Our target is a lattice parameter b of 4.1435 Å for Sb4Te5Se (Cm), within 0.0040 Å. We vary the pressure and calculate each setting with PET-OMat-S+D3(BJ) in UPET. We restrict the search to 0, 2, 4 and 8 GPa, since the setup allows runs at these settings only.

Our first run uses 0 GPa and returns 4.1636 Å. The current value is too high, and pressure usually shortens the lattice parameters. The next run therefore uses 2 GPa and returns 4.1458 Å. The result matches 4.1435 Å within the tolerance, and the search stops after two runs.